**Adjusting the strain along [001] under uniaxial stress to reach a set mean nearest-neighbour distance in RuO2 (rutile)**

The aim was to find the strain along [001] under uniaxial stress for which RuO2 (rutile) has a mean nearest-neighbour distance of 1.8843 Å, to a tolerance of 0.0004 Å. Calculations were carried out with GFN1-xTB in tblite. Runs are available at -1, -0.5, 0, +0.5 and +1 % and at no other settings.

The first run was performed at +1 % and gave 1.8810 Å. An extreme setting was used for the first run, and its value fell short of the target. The remaining candidates therefore all lay to one side of it. Moving to +0.5 % gave 1.8834 Å. As the shift was in the right sense but too small, the search continued to -0.5 %, where the value was 1.8879 Å. As the target lies between the values at -0.5 % and +0.5 %, a calculation at 0 % followed. This gave 1.8856 Å. Although the target of 1.8843 Å is bracketed by the results for 0 % and +0.5 %, two neighbouring settings, neither lies within the tolerance, so the search stops without a match. The closest result is 1.8834 Å, obtained with +0.5 %. Interpolating linearly, the target would be reached at roughly +0.30 %.